Among 12 crystals that contain sulfur, the task is to find one with an effective electron mass of 0.14 mₑ, within 0.03 mₑ. Candidates were run with PBE in Quantum ESPRESSO 7.5, one by one. The minimum direct gap of each candidate is known from earlier calculations and listed below.

\begin{tabular}{lrr}
\hline
candidate & structure & minimum direct gap (eV) \\
\hline
Al2CS & R3m & 1.812 \\
Y2Se2S & P-6m2 & 1.658 \\
MgCd3Se2S2 & P3m1 & 0.969 \\
Pb3SeS2 & P3m1 & 1.335 \\
Mg3Zn2CdS6 & P3m1 & 1.899 \\
Cd3TeSeS & Cm & 0.405 \\
CsLi3S2 & P-3m1 & 2.882 \\
Zn2CdSe2S & Cm & 0.939 \\
Zn5Pb2SeS6 & R3m & 1.093 \\
Mg3TeSeS & Imm2 & 2.017 \\
Zn3SO2 & Cmc2\_1 & 1.251 \\
ZnBeCdS3 & P3m1 & 1.735 \\
\hline
\end{tabular}

Within crystals that contain sulfur, the minimum direct gap and the effective electron mass have mostly risen together in earlier results: a larger minimum direct gap, a larger effective electron mass. That helps decide where to look.

1. The search begins with Mg3Zn2CdS6, which gives 0.20 mₑ.
2. Too high, so we looked for a smaller minimum direct gap. The choice is ZnBeCdS3, whose minimum direct gap is 1.735 eV, and the result is 0.20 mₑ.
3. Above the target, so the search turns to a smaller minimum direct gap. For Y2Se2S, with a minimum direct gap of 1.658 eV, the result is 0.84 mₑ.
4. With Y2Se2S the value went the wrong way, contrary to the rule of thumb. Clearly the minimum direct gap does not decide everything, and the search goes on. Since the value is too high, the next candidate should have a smaller minimum direct gap. That is Cd3TeSeS, at 0.405 eV, and it yields 0.06 mₑ.
5. Since the value is too low, the next candidate should have a larger minimum direct gap. That is MgCd3Se2S2, at 0.969 eV, and it yields 0.12 mₑ.

So this is the crystal we were after, and no further candidates need checking.